This report follows a search among 14 crystals that contain germanium. The target is a maximum zone-centre phonon frequency without LO shift of 389 cm⁻¹ within 30 cm⁻¹, and we calculate each candidate with PET-MAD-S 1.6 in UPET 0.3.1. For each candidate, the volume per atom is already known from earlier calculations:

| candidate | volume per atom (Å³) |
|---|---|
| TiVGe4 (F222) | 15.04 |
| Ge3TeSeS (Cm) | 24.56 |
| W2MoSi3Ge3 (I4mm) | 14.17 |
| Hf5GeN8 (Pm) | 15.22 |
| Ca3GeSe4 (Pm-3m) | 25.51 |
| SiGe7 (Pmm2) | 22.54 |
| CuAgHgGeS4 (I-4) | 21.46 |
| GeSnPb3C3 (Pm) | 21.27 |
| CsGeI2Br (Pmmm) | 39.28 |
| NbGe (rock salt) | 17.99 |
| ZrSi2Ge3N8 (Pm) | 12.43 |
| Zr3NbSi2Ge2 (Pm) | 17.56 |
| Li4InGe (P-6m2) | 17.04 |
| ZrGeO4 (Cmmm) | 11.08 |

Among crystals that contain germanium, a larger volume per atom mostly goes with a lower maximum zone-centre phonon frequency without LO shift, according to earlier results. The search uses this to pick candidates. The search begins with Hf5GeN8. Its maximum zone-centre phonon frequency without LO shift is 865 cm⁻¹. We are above the target and move to a larger volume per atom: Ca3GeSe4, at 25.51 Å³, yields 200 cm⁻¹. The linear estimate through the last two points is a volume per atom of 22.59 Å³. The nearest candidate still open is SiGe7, with 22.54 Å³. The result is 380 cm⁻¹. This crystal is the one the search looks for, so it ends here.